The task is to identify which of 13 crystals of space group R-3m has an elastic constant C13 of 82 GPa, within 4 GPa. The elastic constant C13 is calculated for one candidate at a time with PBE in VASP 6.6.1.

For each candidate, the volume per atom is already known from previous calculations and is listed below.

```
candidate	volume per atom (Å³)
BaMgS2	25.0
BaPbF4	19.3
TiTaSi2	16.8
LiPO2	9.9
Li2TaCo3O8	9.9
LiSbO2	12.9
AgHF2	14.9
CsRbF2	26.1
Y2ScInN4	13.5
LiAsO2	10.9
ZrVSi2	16.8
SiSn	27.8
MgAl2As2	21.9
```

Previous results for crystals of space group R-3m suggest that a larger volume per atom is mostly accompanied by a lower elastic constant C13. The next candidate is chosen on this basis.

1. The first candidate is MgAl2As2, whose elastic constant C13 comes out as 33 GPa.
2. With the result too low, a candidate with a smaller volume per atom is selected, namely Y2ScInN4 at 13.5 Å³. It yields 84 GPa.

This crystal matches the target of 82 GPa within the tolerance. The search ends after two runs.